# Choosing the share of La replaced by Lu that gives LaAlO3 (cubic perovskite) a target volume per atom

At which share of La replaced by Lu does LaAlO3 (cubic perovskite) reach a volume per atom of 10.03 Å³, within 0.05 Å³? This is answered with r2SCAN calculations in the unnamed plane-wave code. Only the settings 0, 25, 50, 75 and 100 % are available for calculation.

At 50 %, the first run yields 10.31 Å³. This value is too high. One run does not show which way to move, so a second run is made at 75 %. It gives 10.04 Å³. The deviation from 10.03 Å³ is within the tolerance. In total, the search took two runs.